**ZrHf2WC4 (C2/m): finding the biaxial strain in the (100) plane that gives a wanted mean nearest-neighbour distance**

We looked for the biaxial strain in the (100) plane at which the mean nearest-neighbour distance of ZrHf2WC4 (C2/m) comes to 2.2463 Å, allowing a tolerance of 0.0006 Å. Each run used PBE in CP2K 2026.2. Bear in mind that we can only look at -1.5, -1, -0.5 and 0 %, since those are the settings for which runs can be done here.

A first calculation at 0 % yields 2.2502 Å. The value so far is too high. Since stretching a crystal usually moves its atoms apart, the next setting to try is -0.5 %, which gives 2.2462 Å. This is within the tolerance of the target, so the search stops here after two runs.